This section reports on a search for the share of Y replaced by Sc at which YCu (CsCl type) attains a density of 5.93 g/cm³, with a tolerance of 0.04 g/cm³. All runs use PET-MAD-S 1.6 in UPET. Only the settings 0, 25, 50, 75 and 100 % are open to calculation in the present work.

The initial run was made at 50 % and produced 5.73 g/cm³.

The result lies below the target. Since one run alone does not indicate the direction of change, a further calculation was performed at 0 %. It gave 6.09 g/cm³.

A straight line through the last two runs reaches the target at about 22 %. The nearest available setting is 25 %, which gave 5.92 g/cm³.

The search is therefore complete, having required three runs in total.